Using Quantum ESPRESSO 7.5 with PBEsol, a series of runs for Ga3AlAs4 (R3m) was made to locate the strain along [1-100] under uniaxial stress that gives a band gap of 0.50 eV to within 0.02 eV. Only the settings 0, +1.5, +3 and +4.5 % were accessible in the calculations.

At 0 %, the initial value is 0.63 eV.
The first run was made at one end of the available range, and its result was too high. Only settings on one side of it therefore remain, and the next run uses +1.5 %, which gives 0.51 eV.
The result meets the target of 0.50 eV within the tolerance, which ends the search.